Calculations with SevenNet-l3i5+D3(BJ) in SevenNet are used to identify, among 14 crystals that contain zirconium, a crystal with a Young's modulus of 155 GPa, within 8 GPa. Candidates are taken one at a time. Values of formation energy from earlier calculations are available for all candidates and are given below.

```
candidate     structure  formation energy (eV/atom)
ZrHfSe3S             Pm                       -1.41
BaZrSi2O7          Imma                       -2.74
Ba2ZrPbO6          I4/m                       -2.57
ZrSe2         CdI2 type                       -1.32
Ba2Zr2Ti3O12        R-3                       -3.14
ZrHf2Si3O12          P1                       -3.01
ZrHf3N4Cl4           Cm                       -1.99
ZrHfTiSnO8           P2                       -2.89
ZrHfO4           I4_1/a                       -3.48
ZrHfSn2Se2S6       P3m1                       -1.01
BaSrZrTiO6        F-43m                       -3.25
Zr2Se3S              Cm                       -1.39
Na3ZrF8            Cmcm                       -2.99
Zr3Hf2O10          R-3m                       -3.43
```

Among crystals that contain zirconium, earlier calculations indicate that those with a higher formation energy generally have a lower Young's modulus, and the selection was made on this basis.

ZrHf3N4Cl4 is calculated first and gives 70 GPa. This result is too low, so a crystal with a lower formation energy is taken next: Na3ZrF8, with -2.99 eV/atom. It gives 36 GPa. Contrary to the rule of thumb, Na3ZrF8 gives a value further from the target. The formation energy is therefore not the sole factor, and the search goes on. Since the result is too low, Zr3Hf2O10 is chosen next for its lower formation energy of -3.43 eV/atom. Its calculated value is 258 GPa. By a straight line through the last two points, the target corresponds to a formation energy of about -3.23 eV/atom. BaSrZrTiO6, with -3.25 eV/atom, is the closest of the remaining crystals and gives 228 GPa. The value exceeds the target. The next candidate therefore has a higher formation energy: ZrHf2Si3O12, at -3.01 eV/atom, which gives 39 GPa. A straight line through the last two results puts the target at a formation energy of about -3.16 eV/atom. Of the remaining candidates, Ba2Zr2Ti3O12 comes nearest, with -3.14 eV/atom, and gives 152 GPa. Its value lies within the tolerance, and it is thus the crystal sought.